**A crystal with the wanted density among crystals that contain boron**

The aim is to find, among 11 crystals that contain boron, one with a density of 3.0 g/cm³, within 0.4 g/cm³. We calculate the density for one candidate at a time with r2SCAN in GPAW 26.7.0.

The table below gives the known mean atomic mass of each candidate.

| candidate | structure | mean atomic mass (u) |
|---|---|---|
| InBC | P-6m2 | 46 |
| Ge2B13 | R-3m | 19 |
| Ta6WB7 | C2/m | 96 |
| PdB | Pnma | 59 |
| Na3BSe3 | C2/c | 45 |
| TaNbB2 | P4/mmm | 74 |
| InB2Bi2As | Cm | 105 |
| InB3As4 | P-43m | 56 |
| NiPd7B4 | Cm | 71 |
| Al5BP6 | P3m1 | 28 |
| LaPt3B | P6/mmm | 147 |

Among crystals that contain boron, a higher mean atomic mass has mostly gone with a higher density in earlier results, and the search uses that as a guide.

1. First up is InB2Bi2As. Its density comes out at 7.8 g/cm³.
2. The result is above the target, so the next candidate should have a lower mean atomic mass. InB3As4, with 56 u, comes out at 5.4 g/cm³.
3. That is too high, so next comes a crystal with a lower mean atomic mass: Na3BSe3, at 45 u. It gives 3.2 g/cm³.

With 3.2 g/cm³, Na3BSe3 reaches the target. It took three runs.